The aim is to find, among 8 crystals of space group R3m, one with a minimum direct gap of 2.871 eV, to within 0.050 eV. The minimum direct gap is calculated with PBE in GPAW 26.7.0, one candidate at a time. The geometries used were relaxed with rev-vdW-DF2 in advance.

Known values of mean atomic mass for all candidates are as follows.

```
candidate  mean atomic mass (u)
AuBiNCl                   113.9
CuBiNCl                    80.5
Ga2PCl                     51.5
AgBiNCl                    91.6
B2SeC                      28.2
Ga2PF                      47.4
GePbP2                     85.4
GaSe                       74.3
```

The choice is guided by earlier results for crystals of space group R3m: where the mean atomic mass is higher, the minimum direct gap is mostly smaller.

Starting with Ga2PCl, the calculated minimum direct gap is 1.819 eV. The last result is too low, so a crystal with a lower mean atomic mass comes next: B2SeC, at 28.2 u. It gives 2.891 eV. That matches the target of 2.871 eV within the tolerance, so this is the crystal looked for, found after two runs.